Finding the pressure at which AlPt (P2_13) reaches a target volume per atom

Here the pressure is varied until the volume per atom of AlPt (P2_13) comes to 14.08 Å³, allowing 0.02 Å³ either way. Each run is a PBEsol calculation in VASP. Runs can be set up at 0, 2.5, 5 and 7.5 GPa, but not at any setting other than these.

The first calculation is at 0 GPa and yields 14.42 Å³.

The value so far is too high. Since pressure lowers the volume per atom, the next setting to try is 2.5 GPa, which gives 14.25 Å³.

The linear estimate from the last two runs is about 5.0 GPa. The nearest setting I can use is 5 GPa, and it gives 14.09 Å³.

That falls within the tolerance around the target, which ends the search.

Here are all the runs described above, in the order they were made:

```
pressure (GPa),volume per atom (Å³)
0,14.42
2.5,14.25
5,14.09
```